This report follows a search among 10 crystals of space group R32. The target is a minimum direct gap of 1.70 eV within 0.10 eV, and we calculate each candidate with PBE in SIESTA. The candidates and their formation energies, known from earlier calculations, appear in the table.

```json
[
  {"candidate": "LaLu2YO6", "formation energy (eV/atom)": -3.4753},
  {"candidate": "YAlO3", "formation energy (eV/atom)": -3.1416},
  {"candidate": "SrLa2SnO6", "formation energy (eV/atom)": -2.5745},
  {"candidate": "LaGa2BO6", "formation energy (eV/atom)": -2.0124},
  {"candidate": "InPO3", "formation energy (eV/atom)": -0.9886},
  {"candidate": "YScO3", "formation energy (eV/atom)": -3.6608},
  {"candidate": "RbLiTa2O6", "formation energy (eV/atom)": -2.7104},
  {"candidate": "LaAl2BO6", "formation energy (eV/atom)": -2.5877},
  {"candidate": "LiTa2CuO6", "formation energy (eV/atom)": -2.3887},
  {"candidate": "LaIn2BO6", "formation energy (eV/atom)": -1.9078}
]
```

Among crystals of space group R32, a higher formation energy mostly goes with a smaller minimum direct gap, according to earlier results. The search uses this to pick candidates.

First we calculate LiTa2CuO6 and obtain 0.95 eV. The result is too low, so we move to a crystal with a lower formation energy: LaAl2BO6, with -2.5877 eV/atom. It gives 2.99 eV. By linear estimate from the last two results, the target lies near a formation energy of -2.4619 eV/atom. The closest remaining candidate, SrLa2SnO6 at -2.5745 eV/atom, gives 1.70 eV. This crystal is the one the search looks for, so it ends here.